Goal: find the pressure at which the lattice parameter c of Al4GeC2 (R3m) reaches 31.099 Å, within 0.100 Å. Calculations with LDA in VASP answer this. We can run at 0, 4, 8, 12 and 16 GPa, nothing in between.

First run at 8 GPa gives 31.736 Å.
Current result too high, and pressure usually shortens the lattice parameters, so the search moves to 12 GPa. Result: 31.362 Å.
The last two runs give a linear estimate of about 14.8 GPa. Nearest available: 16 GPa, with 31.061 Å.
This is within the tolerance, so the search ends.

Runs described so far, listed in the order made:

| pressure (GPa) | c (Å) |
|---|---|
| 8 | 31.736 |
| 12 | 31.362 |
| 16 | 31.061 |